### Screening crystals of three elements by maximum zone-centre phonon frequency without LO shift

Which of these 12 crystals of three elements has a maximum zone-centre phonon frequency without LO shift of 213.6 cm⁻¹, within 8.0 cm⁻¹? I calculate the maximum zone-centre phonon frequency without LO shift one candidate at a time, with PBE+D3(BJ) in VASP.

Each candidate's volume per atom, taken from earlier calculations, is shown below.

```
candidate,volume per atom (Å³)
NbSeO (P6_3mc),16.559
WMoS4 (Pm),17.276
LiBS2 (R3m),14.636
Sb2Te2S (R3m),28.440
ReAsF (P-6m2),14.658
PtSnS4 (P-3m1),20.085
GeSn2Se6 (P-31m),24.643
SnSeS (I2_12_12_1),28.259
TiSnSe4 (P3m1),23.532
W2SeS3 (P3m1),17.987
ScGaS3 (P3m1),20.936
Sc2Zn2S5 (P-3m1),18.482
```

Among crystals of three elements, a larger volume per atom has mostly gone with a lower maximum zone-centre phonon frequency without LO shift in earlier results. This guides my choice.

I start with LiBS2. Its maximum zone-centre phonon frequency without LO shift comes out at 935.6 cm⁻¹.

That is above the target. Next is SnSeS, with a larger volume per atom of 28.259 Å³. Result: 324.4 cm⁻¹.

The result is above the target, so the next pick has a larger volume per atom. That is Sb2Te2S, with 28.440 Å³, and it gives 210.1 cm⁻¹.

Sb2Te2S reaches 210.1 cm⁻¹, close enough to 213.6 cm⁻¹, after three runs.